Exercise: which of 12 crystals of three elements has a mean nearest-neighbour distance of 2.605 Å, within 0.030 Å? The mean nearest-neighbour distance is calculated with PET-MAD-S 1.6+D3(BJ) in UPET, one candidate at a time.

Each candidate's mean atomic mass is available from the start:

```
candidate  structure  mean atomic mass (u)
CdSnO2        P2_1/m                    66
HfSi3O8         P2/m                    33
Mo2TeS3       P2_1/m                    69
GaAlAs2       Pmn2_1                    62
Ca2PbF6        P-3m1                    45
Sn3Se2S4       P-3m1                    71
Bi3SbTe6          Cm                   151
HfPtSe4         C2/m                   115
Ga3InN4         P3m1                    48
YAlN2           R-3m                    36
Ga2AsP        Pmc2_1                    61
Mg3Zn5O8          Cm                    33
```

Use the trend found earlier for crystals of three elements: a higher mean atomic mass mostly means a larger mean nearest-neighbour distance.

Calculating GaAlAs2 first yields a mean nearest-neighbour distance of 2.443 Å.

Too low, so the next pick has a higher mean atomic mass: Sn3Se2S4, 71 u, giving 2.617 Å.

This is the one looked for. It agrees with 2.605 Å within the tolerance.